For SrCl2 (Pnnm), I searched for the thickness of a film with (100) faces that brings the band gap to 5.015 eV ± 0.008 eV. All runs used PBEsol in the unnamed code. Only the settings 6.6, 9.9, 13.2 and 16.5 Å are open to me for calculations.

Starting point: 9.9 Å, result 5.057 eV. The value is above the target. To find the direction, I tried 13.2 Å, which gave 5.041 eV. I continued in the same direction to 16.5 Å, since the previous step had not gone far enough. It gave 5.013 eV. The result lies within the tolerance of the target, so no further runs are needed.